The aim is to find, among 9 crystals of three elements, one with a volume per atom of 9.82 Å³, within 0.90 Å³. We calculate the volume per atom for one candidate at a time with PBE in Quantum ESPRESSO. For each candidate, the mean atomic mass is already available:

```
candidate  structure  mean atomic mass (u)
AlNi2O4       spinel                    30
GaAuO2      P6_3/mmc                    75
AlB3N4            Cm                    14
CdIBr         P4/nmm                   106
Zn3PbTe4        P3m1                   114
Mg3ZnO4       P2_1/m                    25
Fe2NiPt         P2/m                    91
GaAuS2          C2/m                    83
Al5InP6           Cm                    36
```

In earlier results for crystals of three elements, the ones with a higher mean atomic mass have mostly had a larger volume per atom too. We use this to pick the next candidate.

The first candidate is CdIBr, with a volume per atom of 33.09 Å³. That is too high, so next comes a crystal with a lower mean atomic mass: AlB3N4, at 14 u. It gives 7.13 Å³. Going by a linear estimate through the last two results, the target needs a mean atomic mass of about 24 u. Next is Mg3ZnO4, closest at 25 u, which gives 9.73 Å³. That fits, so the search stops with this crystal.